### Crystals of four elements: matching a target effective electron mass

The task is to find which of 11 crystals of four elements has an effective electron mass of 0.527 mₑ, within 0.020 mₑ. The effective electron mass is calculated for one candidate at a time, with WC in FLEUR. Before these calculations, the structures had been relaxed with PBEsol. Earlier calculations give the minimum direct gap of each candidate. The table lists them.

| candidate | structure | minimum direct gap (eV) |
|---|---|---|
| SrHfAl2O6 | P4/mmm | 2.8 |
| MgPb2SeS2 | P3m1 | 1.5 |
| CaMoPb2O6 | Fm-3m | 1.8 |
| K2TaNbO6 | Fm-3m | 1.8 |
| CaPb3Se2S2 | R-3m | 0.6 |
| K2MgHfO4 | C2/m | 3.8 |
| LuSc2InN4 | P2/m | 0.6 |
| SrPb3Se2S2 | R-3m | 0.7 |
| Sr2PdTeO6 | I4/m | 1.2 |
| GaIn2Cu3O6 | P-3m1 | 0.8 |
| ScGaInN3 | Imm2 | 1.4 |

Earlier results cover crystals of four elements. In them, a larger effective electron mass usually accompanies a larger minimum direct gap. That trend guides which candidate comes next. The opening candidate is K2MgHfO4, with a result of 0.754 mₑ. This lies above the target. The search moves to a smaller minimum direct gap. The candidate is CaMoPb2O6 (1.8 eV), and it gives 0.692 mₑ. The result is above the target. So a crystal with a smaller minimum direct gap comes next: ScGaInN3, at 1.4 eV. It yields 0.204 mₑ. This lies below the target. The search moves to a larger minimum direct gap. The candidate is MgPb2SeS2 (1.5 eV), and it gives 0.516 mₑ. That is the crystal looked for. No further candidates are needed.